## Screening films with (110) faces for a target electron affinity

Among 12 films with (110) faces, one with an electron affinity of 4.93 eV (tolerance 0.07 eV) is sought. Candidates are calculated one after the other with r2SCAN in GPAW 26.7.0. Previous calculations have established the mean nearest-neighbour distance of each candidate. These values are collected here.

```json
[
  {"candidate": "BAs(110)", "crystal structure": "zinc blende", "film": "11.8 Å", "mean nearest-neighbour distance (Å)": 2.0446},
  {"candidate": "AlN(110)", "crystal structure": "zinc blende", "film": "4.7 Å", "mean nearest-neighbour distance (Å)": 1.8190},
  {"candidate": "CuBr(110)", "crystal structure": "zinc blende", "film": "6.1 Å", "mean nearest-neighbour distance (Å)": 2.3810},
  {"candidate": "SrCaTe2(110)", "crystal structure": "P4/mmm", "film": "12.9 Å", "mean nearest-neighbour distance (Å)": 3.2198},
  {"candidate": "LiCl(110)", "crystal structure": "rock salt", "film": "9.0 Å", "mean nearest-neighbour distance (Å)": 2.4594},
  {"candidate": "VCoSi(110)", "crystal structure": "half-Heusler", "film": "11.4 Å", "mean nearest-neighbour distance (Å)": 2.2813},
  {"candidate": "Al7As5N2(110)", "crystal structure": "–", "film": "14 Å, N at the surface", "mean nearest-neighbour distance (Å)": 2.2338},
  {"candidate": "Ti2Rh2AsP(110)", "crystal structure": "–", "film": "8 Å, P at the surface", "mean nearest-neighbour distance (Å)": 2.4373},
  {"candidate": "SrMgSe2(110)", "crystal structure": "P4/mmm", "film": "11.8 Å", "mean nearest-neighbour distance (Å)": 2.8062},
  {"candidate": "AlP(110)", "crystal structure": "zinc blende", "film": "3.9 Å", "mean nearest-neighbour distance (Å)": 2.2828},
  {"candidate": "GaAs(110)", "crystal structure": "zinc blende", "film": "10.0 Å", "mean nearest-neighbour distance (Å)": 2.4427},
  {"candidate": "LiMgAs(110)", "crystal structure": "half-Heusler", "film": "4.4 Å", "mean nearest-neighbour distance (Å)": 2.5798}
]
```

Among films with (110) faces, a larger mean nearest-neighbour distance has mostly gone together with a smaller electron affinity in earlier results. The search uses this as a guide.

The first candidate is Al7As5N2(110), and its electron affinity comes out as 4.43 eV. Since the value is too low, the next candidate is BAs(110), with a smaller mean nearest-neighbour distance of 2.0446 Å. Its result is 4.89 eV. Since this is within the tolerance of the target, no further crystals need to be examined.